Among crystals of three elements, one crystal with the wanted effective electron mass

The aim is to find, among 9 crystals of three elements, one with an effective electron mass of 0.87 mₑ within 0.03 mₑ. Candidates are calculated one at a time with TPSS in VASP 6.6.1. Structural relaxation had been carried out earlier with PBEsol, not with the method of these calculations. Values of minimum direct gap from prior calculations are available for all candidates:

```
candidate  structure  minimum direct gap (eV)
Sc2GaN3       I4/mmm                     0.51
Zr3SnO8          R-3                     3.82
Ge3SnS4           Cm                     0.94
Cd2Sb2O7       Fd-3m                     0.78
AlCuO2          R-3m                     2.63
LaAs3O8           Cm                     2.70
Al3As2P         P3m1                     2.45
Zn2SiO4        I-42d                     3.00
Sc2InN3       I4/mmm                     0.57
```

The choice is guided by earlier results for crystals of three elements: in these, a larger minimum direct gap mostly accompanies a larger effective electron mass.

For the first candidate, Sc2GaN3, the effective electron mass is found to be 0.25 mₑ.

The result falls short of the target, so the search turns to a larger minimum direct gap. With Al3As2P, whose minimum direct gap is 2.45 eV, the value is 0.32 mₑ.

Since the result is too low, Zr3SnO8 is chosen next for its larger minimum direct gap of 3.82 eV. The result is 0.86 mₑ.

The crystal therefore meets the requirement, and the search stops after three runs.